### Looking for the right volume per atom among crystals that contain aluminium

Using SevenNet-0 in SevenNet, we look for a crystal with a volume per atom of 12.32 Å³, within 0.20 Å³, among 10 crystals that contain aluminium. The candidates are calculated one by one. For every candidate, the mean atomic mass is known in advance. Here are the values:

```json
[
  {"candidate": "Al6NiCu4Ru", "structure": "P2/m", "mean atomic mass (u)": 48.0},
  {"candidate": "ScTiAlBiO6", "structure": "R3", "mean atomic mass (u)": 42.5},
  {"candidate": "Al2CoO4", "structure": "spinel", "mean atomic mass (u)": 25.3},
  {"candidate": "La2ScAlO6", "structure": "C2/m", "mean atomic mass (u)": 44.6},
  {"candidate": "NbAl2Ru", "structure": "I-4m2", "mean atomic mass (u)": 62.0},
  {"candidate": "YSc3Al3In2N9", "structure": "P31m", "mean atomic mass (u)": 36.7},
  {"candidate": "YScAl2In4N8", "structure": "Fmm2", "mean atomic mass (u)": 47.4},
  {"candidate": "Al2O3", "structure": "Cmcm", "mean atomic mass (u)": 20.4},
  {"candidate": "AlGaInSb3", "structure": "I4mm", "mean atomic mass (u)": 96.1},
  {"candidate": "Al5Ni", "structure": "Cmmm", "mean atomic mass (u)": 32.3}
]
```

We pick candidates with one trend in mind. In earlier results for crystals that contain aluminium, a higher mean atomic mass mostly came with a larger volume per atom. Starting with Al2O3, we get a volume per atom of 8.39 Å³. The value is too low, so we choose YSc3Al3In2N9, which has a higher mean atomic mass of 36.7 u. The calculation gives 11.27 Å³. A straight line through the last two results puts the target at a mean atomic mass of about 42.6 u. Of the remaining candidates, ScTiAlBiO6 (42.5 u) comes nearest, and it gives 11.74 Å³. The last two results, joined by a straight line, point to a mean atomic mass of about 49.7 u. Among those left, Al6NiCu4Ru is closest at 48.0 u. It gives 13.80 Å³. Drawing a straight line through the last two points, we expect the target at a mean atomic mass of about 44.0 u. We pick La2ScAlO6, whose mean atomic mass of 44.6 u is nearest, and get 12.32 Å³. The result is within the tolerance, and this crystal is the one the search was after.